Question: at what biaxial strain in the (110) plane is the volume per atom of GaN (zinc blende) equal to 10.87 Å³, within 0.02 Å³? Method: r2SCAN+D3(BJ) calculations with VASP. The choice is limited to -3, -2, -1 and 0 %, the only settings at which runs can be made.

A first run at 0 % gives 11.34 Å³. Because stretching a crystal usually gives it more volume, a value that is too high points to −2 %. That run gives 11.03 Å³.

A straight line through the last two runs reaches the target at about −3.0 %. The nearest available setting is −3 %, which gives 10.87 Å³. The result is within the tolerance, so no more runs are needed. The search took three runs.

For reference, the table gives every run in the order in which it was done.

| strain (%) | volume per atom (Å³) |
|---|---|
| 0 | 11.34 |
| −2 | 11.03 |
| −3 | 10.87 |